Out of 8 films that contain iodine, the goal is one with an ionisation energy of 5.50 eV, within 0.05 eV. Candidates are calculated one after another with LDA in GPAW.

The band gap of every candidate is available from previous calculations, listed below.

```
candidate,crystal structure,film,band gap (eV)
InAgAsI(11-20),R3m,6.5 Å,0.915
K2ICl(11-20),R-3m,11.4 Å,3.615
BiSeI(010),Pnma,6.3 Å,1.130
CsICl2(11-20),R-3m,12.0 Å,2.022
Cs2ICl(11-20),R-3m,10.0 Å,3.598
ZnCdSb3I(010),Cc,5.0 Å,0.820
Sn2AsI(11-20),R-3m,4.2 Å,0.725
Hg2AsI(11-20),R3m,4.4 Å,1.995
```

Among films that contain iodine, a larger band gap has mostly gone together with a higher ionisation energy in earlier results, and we can use that to pick candidates.

The calculation for Hg2AsI(11-20), the first candidate, gives 5.80 eV. That is too high, so the next candidate should have a smaller band gap: BiSeI(010), with 1.130 eV. It gives 5.59 eV. Drawing a straight line through the last two points, the target sits near a band gap of 0.759 eV. The closest remaining crystal is Sn2AsI(11-20), at 0.725 eV, which gives 4.62 eV. A straight line through the last two results puts the target at a band gap of about 1.092 eV. Of the remaining candidates, InAgAsI(11-20) comes nearest (0.915 eV), and it gives 5.49 eV. So this crystal is the one, found after four runs.